# Screening crystals that contain aluminium for a target Young's modulus

Calculations with SevenNet-0 in SevenNet are carried out on 11 crystals that contain aluminium, one at a time, to find one with a Young's modulus of 52 GPa, within 5 GPa.

The following table gives the formation energy of each candidate, taken from previous calculations.

```
candidate	structure	formation energy (eV/atom)
LiMgAlF6	P-31c	-3.396
Al6SbAsP4	Cm	-0.516
Al4Sb3As	P-43m	-0.250
V4AlTe8	F-43m	-0.373
TiTaNbAl9	Fmm2	-0.380
CdAl2O4	Cmcm	-2.386
ScAl3O6	R3	-3.141
Al7Pt3	Im-3m	-0.815
TiAlCoRu	F-43m	-0.751
AlInCu2O4	C2/m	-1.589
Al2SbAs	Ima2	-0.320
```

Previous calculations on crystals that contain aluminium show a tendency for the Young's modulus to be lower when the formation energy is higher. This tendency informs the choice of the next candidate. ScAl3O6 is taken as the first candidate. The calculated Young's modulus is 272 GPa. As the result is too high, a candidate with a higher formation energy is taken next. For Al4Sb3As (-0.250 eV/atom), the calculation gives 53 GPa. This is the crystal that was sought, and the search concludes here.